# Finding the right pressure for a chosen mean nearest-neighbour distance in HfTe2 (CdI2 type)

At which pressure does the mean nearest-neighbour distance of HfTe2 (CdI2 type) reach 2.820 Å, within 0.003 Å? Calculations with PBE+D3(BJ) in VASP 6.6.1 can answer this. Runs were possible at a fixed set of settings only. These were 0, 2, 4, 6 and 8 GPa.

At 2 GPa, the calculation gives 2.850 Å.

It is known that pressure usually brings the atoms closer together. With the value too high, the search turns to 6 GPa. The result there is 2.819 Å.

The target is reached, and the search ends after two runs.